The question addressed was at which share of Nb replaced by W the density of states near the Fermi level of Nb4C3N (P-6m2) attains 0.576 states/eV per atom, within 0.002 states/eV per atom. It was answered by r2SCAN calculations performed with GPAW. Runs are available at 0, 8.33, 12.5 and 25 % only.

The search was started at 0 %. The result was 0.618 states/eV per atom. A value above the target was obtained in the first run, which used a setting at one end of the range. The search is therefore continued on the one remaining side, with 8.33 %. The result is 0.577 states/eV per atom. The tolerance is met, and the search is concluded with two runs in total.